# The thickness of a film with (10-10) faces that gives MgSe (wurtzite) a chosen ionisation energy

The search varies the thickness of a film with (10-10) faces until the ionisation energy of MgSe (wurtzite) matches 6.508 eV within 0.003 eV, using r2SCAN+D3(BJ) in VASP. The crystal structures come from an earlier relaxation with a different method, PBEsol. Only the settings 7.3, 11, 14.6 and 18.3 Å are available for this search.

A first run at 11 Å returns 6.534 eV.
Too high so far. Since one run cannot show the direction, the search tries 7.3 Å next, which gives 6.604 eV.
Reversing direction, the search tries 14.6 Å, which yields 6.514 eV.
The last step moved the right way but not far enough, so the next run goes further, to 18.3 Å. It gives 6.506 eV.
This result is close enough to 6.508 eV, and the search ends after four runs.

The table that follows collects the runs described above in chronological order.

<table>
<tr><th>thickness (Å)</th><th>ionisation energy (eV)</th></tr>
<tr><td>11</td><td>6.534</td></tr>
<tr><td>7.3</td><td>6.604</td></tr>
<tr><td>14.6</td><td>6.514</td></tr>
<tr><td>18.3</td><td>6.506</td></tr>
</table>